The question here is which of 10 crystals that contain iron has a net spin moment per atom of 1.28 μB, within 0.07 μB, where the net spin moment per atom is calculated with RPBE in GPAW one candidate at a time. Structure relaxation was done separately with PBE before the calculations shown here. Below is the density of states near the Fermi level of every candidate as obtained in earlier calculations.

| candidate | structure | DOS within 0.2 eV of the Fermi level (states/eV per atom) |
|---|---|---|
| Fe3Pt | Cu3Au type | 1.091 |
| Fe5Ni3Pt2 | R-3m | 1.331 |
| LaFe3Sn2 | P6/mmm | 0.921 |
| Fe2NiPt3 | P2/m | 0.938 |
| La2AlFeO6 | P4/mmm | 0.358 |
| Fe2BSb | P2_1 | 0.638 |
| Fe4Co3Ni | P4/mmm | 1.007 |
| Fe5Co3Pt2 | R-3m | 1.143 |
| CsKFe4As4 | Cmmm | 0.786 |
| Ba2TaFeO6 | P4/mmm | 0.227 |

The choice is guided by a pattern seen in earlier results for crystals that contain iron: a higher density of states near the Fermi level mostly comes with a larger net spin moment per atom. For Fe4Co3Ni, the first candidate, the calculation yields 2.15 μB. That is too high, so a crystal with a lower density of states near the Fermi level is next: Fe2BSb, whose density of states near the Fermi level is 0.638 states/eV per atom. It gives 0.92 μB. The linear estimate from the last two results is a density of states near the Fermi level of about 0.746 states/eV per atom, so we take CsKFe4As4, whose density of states near the Fermi level of 0.786 states/eV per atom is nearest among those left. It gives 0.33 μB. Contrary to the rule of thumb, CsKFe4As4 takes us further from the target, which shows that the density of states near the Fermi level alone does not decide the outcome. We carry on from here. Because the result is too low, we choose Fe2NiPt3 next, whose density of states near the Fermi level of 0.938 states/eV per atom is higher. Its value is 1.31 μB. This is within the tolerance, so Fe2NiPt3 is the answer, with a value of 1.31 μB.